We want the strain along [001] under uniaxial stress at which the density of Al2InSb3 (Cm) reaches 4.718 g/cm³, within 0.005 g/cm³, and we find it with r2SCAN+D3(BJ)-ATM calculations in the unnamed plane-wave code. Here the calculations cover 0, +1.5, +3 and +4.5 % and no other settings.

Running first at 0 %, we get 4.789 g/cm³.

Right now we are too high. Here the physics helps: stretching a crystal usually lowers its density. That points us to +3 %, which gives 4.720 g/cm³.

We are within the tolerance now, so we can stop. In total it takes two runs.